Worked example: the biaxial strain in the (001) plane at which GeO2 (rutile) reaches a given density

Here the biaxial strain in the (001) plane is varied until the density of GeO2 (rutile) lies within 0.01 g/cm³ of 6.01 g/cm³. Every run uses PBEsol and the program Quantum ESPRESSO. The settings at which a run can be made are 0, +0.5, +1 and +1.5 %, and none besides.

A first calculation at 0 % yields 6.13 g/cm³. It is known that stretching a crystal usually lowers its density. With the present result too high, that points us towards +0.5 %, and the calculation there gives 6.09 g/cm³. From a linear estimate, about +1.50 % should hit the target. The closest available setting is +1.5 %, and its result is 6.01 g/cm³. This lies within the tolerance, so we are finished after three runs.